Among 11 crystals with the fluorite structure, one with a lattice parameter a of 6.75 Å ± 0.08 Å is sought. Each candidate is calculated in turn, using PBEsol in ABINIT 10.8.3.

Candidates, with mean atomic mass as already known:

| candidate | mean atomic mass (u) |
|---|---|
| HfH2 | 60 |
| NbH2 | 32 |
| LiGa2 | 49 |
| GaIn2 | 100 |
| LaH2 | 47 |
| CoSi2 | 38 |
| ZrH2 | 31 |
| CaSi2 | 32 |
| PtSn2 | 144 |
| TiH2 | 17 |
| MoSi2 | 51 |

Guide for the choice: in earlier results on crystals with the fluorite structure, those with a higher mean atomic mass mostly had a larger lattice parameter a.

Starting with CaSi2, the calculation gives 6.50 Å.

That is too low. Next comes a crystal with a higher mean atomic mass: LaH2, at 47 u. It gives 5.59 Å.

LaH2 moves the value away from the target. The rule of thumb fails here, and mean atomic mass is not the only factor. The search continues. To bring the value up, GaIn2 is chosen for its higher mean atomic mass of 100 u. It yields 6.70 Å.

This crystal is the one sought. Search complete.